Target band gap in crystals of space group Pm: candidate search

Among 9 crystals of space group Pm, one with a band gap of 1.49 eV ± 0.03 eV is sought. Each candidate is calculated in turn, using G0W0@PBEsol in VASP. Geometry relaxation was done separately, with rev-vdW-DF2. The table lists the mean atomic mass of each candidate, known beforehand.

| candidate | mean atomic mass (u) |
|---|---|
| Ge3SnS4 | 58 |
| Ge4Te2SeS | 82 |
| Sn4Se3S | 93 |
| Ge4TeSe2S | 76 |
| W2Mo2Te7S | 124 |
| SnPbSeS | 109 |
| Ge4TeSeS2 | 70 |
| Ge2Sn2Te2SeS | 94 |
| Mg2CdSnO4 | 43 |

Earlier results for crystals of space group Pm show that those with a higher mean atomic mass mostly have a smaller band gap. This guides the choice of candidates. Sn4Se3S is calculated first: 0.87 eV. Below target. Mg2CdSnO4, whose mean atomic mass is lower at 43 u, gives 1.50 eV. This crystal matches the target of 1.49 eV. The search ends after two runs.